Target: a band gap of 4.186 eV ± 0.100 eV. Candidates: 9 crystals that contain sulfur. Method: PBE0@PBE, GPAW, one candidate per run. Geometries were taken from a prior relaxation with PBE.

Known mean atomic mass of the candidates:

```json
[
  {"candidate": "KYS2", "structure": "R-3m", "mean atomic mass (u)": 48.0},
  {"candidate": "Mg4Al6SO12", "structure": "I-43m", "mean atomic mass (u)": 21.0},
  {"candidate": "LiYSO", "structure": "P3m1", "mean atomic mass (u)": 36.0},
  {"candidate": "Pb5SeS4", "structure": "C2/m", "mean atomic mass (u)": 124.3},
  {"candidate": "Ga2TeS2", "structure": "I4_1md", "mean atomic mass (u)": 66.2},
  {"candidate": "CdZnS2", "structure": "R3m", "mean atomic mass (u)": 60.5},
  {"candidate": "ZnCdHgS3", "structure": "P3m1", "mean atomic mass (u)": 79.1},
  {"candidate": "Ge3TeSeS", "structure": "Cm", "mean atomic mass (u)": 76.1},
  {"candidate": "Zn2Cd2SeS3", "structure": "Fmm2", "mean atomic mass (u)": 66.3}
]
```

Earlier work on crystals that contain sulfur shows that a higher mean atomic mass is mostly found together with a smaller band gap, and this is used to direct the search. Candidate 1: Ga2TeS2. Result: 3.595 eV. Since the value lies below the target, CdZnS2 is chosen for its lower mean atomic mass of 60.5 u. Its result is 2.954 eV. Against the rule of thumb, CdZnS2 lies further from the target than before. The mean atomic mass evidently does not decide the matter alone, and the search goes on. Since the value lies below the target, LiYSO is chosen for its lower mean atomic mass of 36.0 u. Its result is 4.117 eV. That identifies the crystal in question, and the search stops here.